# CaAs3 (C2/m): determination of the share of As replaced by P required for a specified volume per atom

The aim is to establish, by PBEsol calculations in VASP, the share of As replaced by P at which the volume per atom of CaAs3 (C2/m) equals 19.491 Å³ to within 0.100 Å³. Calculations can only be run at the following settings: 0, 16.7, 66.7, 83.3 and 100 %.

The initial run was made at 0 % and gave 22.205 Å³.

Because the first setting was at the edge of the range and its value was too high, the remaining settings all lie in one direction. 66.7 % follows and returns 20.275 Å³.

Drawing a straight line through the two most recent results puts the target near 94 %. At 100 %, the closest available setting, the result is 19.245 Å³.

The target lies between the results at 66.7 % and 100 %, so the next run was at 83.3 %, between them. It gives 19.758 Å³.

No setting meets the tolerance. The target of 19.491 Å³ lies between the results for 83.3 % and 100 %, which are neighbouring settings, but neither is close enough. The nearer is 100 %, at 19.245 Å³. A straight line between the two results reaches the target at about 92 %.